**Finding the biaxial strain in the (0001) plane at which Ag3Sb (P-6m2) reaches a chosen volume per atom**

In this example we ask at which biaxial strain in the (0001) plane the volume per atom of Ag3Sb (P-6m2) reaches 19.6 Å³, within 0.1 Å³. We answer the question with calculations using PBEsol in Quantum ESPRESSO. Only the settings -2, -1, 0, +1 and +2 % are available for the calculations.

The first run, at -1 %, gives 19.0 Å³. The value so far is too low. We know that stretching a crystal usually gives it more volume, so the next setting to try is 0 %. It gives 19.2 Å³. If we draw a straight line through the last two runs, it meets the target at roughly +2.0 %. We therefore take the nearest available setting, +2 %, and obtain 19.6 Å³. The value agrees with the target of 19.6 Å³ within the tolerance, which concludes the search after three runs.